Screening films with (0001) faces for a target net spin moment per atom

To identify which of 11 films with (0001) faces has a net spin moment per atom of 1.844 μB, within 0.060 μB, candidates are calculated singly with r2SCAN in the unnamed code. The table lists the mean nearest-neighbour distance of the candidates, as obtained in earlier calculations.

```
candidate       crystal structure                     film  mean nearest-neighbour distance (Å)
TiCoO3(0001)                  R-3                   14.0 Å                                 1.90
Co(0001)                      hcp                    9.9 Å                                 2.42
Fe2Co3(0001)                    –  10 Å, Fe at the surface                                 2.45
Ni(0001)                     R-3m                   12.0 Å                                 2.45
Co3Rh2(0001)                    –  10 Å, Rh at the surface                                 2.45
TiFeO3(0001)                  R-3                    9.2 Å                                 1.91
TiNiO3(0001)                  R-3                    9.2 Å                                 1.86
MgCuO3(0001)                  R-3                    9.1 Å                                 1.90
ZrFe6Ge4(0001)               R-3m                    6.6 Å                                 2.58
Sr3MnN3(0001)              P6_3/m                    5.2 Å                                 2.08
Co3Ir2(0001)                    –  10 Å, Ir at the surface                                 2.45
```

As a guide, earlier data on films with (0001) faces show that the net spin moment per atom is mostly larger for those whose mean nearest-neighbour distance is larger.

The search starts with TiCoO3(0001), which gives 0.600 μB. The value lies below the target, so Co(0001), whose mean nearest-neighbour distance is larger at 2.42 Å, is calculated next. It gives 1.824 μB. This lies inside the tolerance, which identifies this crystal as the one sought.